The question: at which pressure does the lattice parameter a of ZnIn2SnO6 (P-6m2) reach 3.5119 Å, within 0.0010 Å? Calculations with r2SCAN+D3(BJ)-ATM in the unnamed plane-wave code answer it. Runs are available only at 0, 1.5, 3 and 4.5 GPa.

The first run, at 1.5 GPa, gives 3.5050 Å. So far the value is too low. We know that pressure usually shortens the lattice parameters. The search therefore moves to 0 GPa. The result is 3.5125 Å. That result is close enough to the target of 3.5119 Å. The search stops here.